**Biaxial strain in the (001) plane as a handle on the effective electron mass of Na3LiNb4O12 (C2)**

The question is at which biaxial strain in the (001) plane the effective electron mass of Na3LiNb4O12 (C2) reaches 3.3 mₑ, within 0.1 mₑ. I answered it with r2SCAN calculations in the unnamed plane-wave code. Keep in mind that runs are only possible at -0.75, 0, +0.75 and +1.5 %, so the answer has to be one of those settings.

First run: 0 %, giving 3.0 mₑ.
That falls short of the target. To find the direction, the second run is at −0.75 %, giving 2.9 mₑ.
That moved the wrong way, so the next run is on the other side, at +1.5 %. It gives 3.5 mₑ.
The linear estimate from the last two runs is about +0.75 %. I used the nearest available setting, +0.75 %, and got 3.2 mₑ.
Good enough, as it's inside the tolerance, and the search ends there.